The aim is a maximum gap near the Fermi level of 0.95 eV (tolerance 0.03 eV) for B6AsP5 (Cm), to be reached by varying the share of P replaced by Si. Calculations use WC in ABINIT. All structures had been relaxed with r2SCAN prior to these calculations. Runs can be carried out only at 0, 6.67, 10 and 20 %, with no intermediate settings.

The search begins at 10 %, with a result of 0.89 eV. With the result below the target and only one point available, a run at 20 % tests the direction. It returns 0.40 eV. Since the value moved away from the target, the search turns to 0 %, which returns 1.09 eV. A straight line through the last two runs reaches the target at about 4.1 %. The nearest available setting, 6.67 %, gives 0.96 eV. No further adjustment is required, as this result meets the tolerance.